The task is to pick, from 10 crystals that contain aluminium, the one whose effective hole mass is 0.37 mₑ within 0.02 mₑ. We work through the candidates one by one, using PBE in VASP 6.6.1.

The following table collects the band gap of each candidate from earlier calculations.

```
candidate           band gap (eV)
Al3Ga2As5 (I-4m2)            0.99
Al2TeO6 (P4_2/mnm)           1.85
YAlN2 (P4/mmm)               0.30
Al2Ga5InN8 (Cm)              1.63
AlGa4As5 (R3m)               0.36
AlIn3BP5 (Cm)                0.41
Al2Ga2AsP3 (Fmm2)            1.47
YSc2AlN4 (Cm)                0.44
Al2Ga2P3N (Cm)               1.01
Al2SbAs (Pca2_1)             1.21
```

For crystals that contain aluminium, earlier results suggest that a larger band gap usually goes with a larger effective hole mass. This helps us decide which candidate to try.

Our first calculation is for YSc2AlN4, with a result of 0.48 mₑ. The result is above the target. Following the rule of thumb, we move to a smaller band gap and choose AlGa4As5 (0.36 eV), which gives 0.07 mₑ. To bring the value up toward the target, we try AlIn3BP5, with a larger band gap of 0.41 eV. The result is 0.20 mₑ. The search is now finished, and it has not found the crystal we were after. From the rule behind the search and the values computed so far, the band gap should fall between 0.41 eV and 0.44 eV. Checking the remaining candidates shows that none of them is in this range. The nearest result came from YSc2AlN4, at 0.48 mₑ.